To find the biaxial strain in the (001) plane at which the minimum direct gap of W2MoO9 (Cmmm) comes to 2.801 eV (within 0.010 eV), I did a series of HSE06@PBE calculations with GPAW 26.7.0. Before these calculations, I relaxed the structures with PBEsol. The setup allows runs at -4.5, -3, -1.5 and 0 %, but not at any other setting.

First I tried 0 % and got 2.604 eV. After the first result came back too low at an end of the range, the search could only go one way. -1.5 % was next in line and returned 2.700 eV. A linear estimate from the last two runs gives about -3.1 %. Running at -3 %, the nearest setting available, gave 2.773 eV. Since the last step moved toward the target without reaching it, I continued to -4.5 % and got 2.806 eV. That was close enough, so the search ended after four runs.